Selecting by formation energy from a set of crystals of space group Cm that contain arsenic

We look for a crystal with a formation energy of -0.1102 eV/atom, give or take 0.0070 eV/atom, among 9 crystals of space group Cm that contain arsenic. The calculations use PBE+D3 in SIESTA 5.4.2 and are done for one candidate at a time. From earlier calculations we already know the mean nearest-neighbour distance of every candidate. These values are collected in the following table.

```
candidate     mean nearest-neighbour distance (Å)
Al2GaInSbAs5                                2.525
Ga4SbAsP2                                   2.436
Al5SbAs4                                    2.496
Al2GaSb2As5                                 2.539
Ga5SbAs4                                    2.505
Al2GaIn2As5                                 2.514
AlGaInAs3                                   2.510
In4SbAsP2                                   2.626
In5SbAs4                                    2.688
```

Among crystals of space group Cm that contain arsenic, a larger mean nearest-neighbour distance mostly goes with a higher formation energy, according to earlier results. This helps us choose the next candidate.

A calculation for Ga4SbAsP2 comes first and yields -0.3019 eV/atom. The value falls short, which points to a crystal with a larger mean nearest-neighbour distance. For Al2GaSb2As5 (mean nearest-neighbour distance 2.539 Å) the calculation yields -0.1072 eV/atom. The result fits the target of -0.1102 eV/atom, so this is the crystal we wanted. In all, the search took two runs.